We sought the biaxial strain in the (0001) plane at which the density of Sc2Ge2Te5 (P-3m1) reaches 5.45 g/cm³, within 0.02 g/cm³, using rev-vdW-DF2 calculations in Quantum ESPRESSO. Within this study, runs can be made at 0, +1.5, +3 and +4.5 % and at no other setting.

At 0 %, the initial calculation yields 5.65 g/cm³. At this stage the result was too high. It is known that stretching a crystal usually lowers its density, so +3 % was chosen next, giving 5.44 g/cm³. Since this result is within the tolerance, no further runs were needed. In total, the search took two runs. A value of exactly 5.45 g/cm³ corresponds, by interpolation, to roughly +2.86 %.